Worked example: which of the crystals that contain hafnium has the wanted band gap

Exercise: search 13 crystals that contain hafnium for a band gap of 3.52 eV. The tolerance is 0.03 eV. We calculate one candidate at a time with rev-vdW-DF2 in Quantum ESPRESSO.

Earlier calculations provide one number per candidate, the formation energy. The table shows them.

| candidate | structure | formation energy (eV/atom) |
|---|---|---|
| Zr3HfS8 | R-3m | -1.7022 |
| HfPbSeC | P3m1 | -0.0042 |
| HfPtS4 | P-3m1 | -1.1066 |
| Hf2TeSe2S | P3m1 | -1.1246 |
| Hf2PtSe4S2 | P3m1 | -1.1155 |
| HfPtSe4 | P2_1/m | -0.8534 |
| Hf3WTe8 | Imm2 | -0.4746 |
| Hf5Te4Se6 | P3m1 | -1.1310 |
| Hf5Se7S3 | P3m1 | -1.4620 |
| HfMo3S8 | P-6m2 | -1.0990 |
| HfPtSe2S2 | Pm | -0.9215 |
| HfNbTe3S | P3m1 | -0.7595 |
| Hf2CdGeCl12 | R-3m | -1.5847 |

Among crystals that contain hafnium, a higher formation energy mostly goes with a smaller band gap. This is known from earlier results. It helps us choose the next candidate.

A first calculation for HfNbTe3S yields a band gap of 0.00 eV. We are below the target. We therefore move to a lower formation energy. The candidate Hf2CdGeCl12 has -1.5847 eV/atom and gives 3.51 eV. This lies within the tolerance. The search therefore stops at this crystal.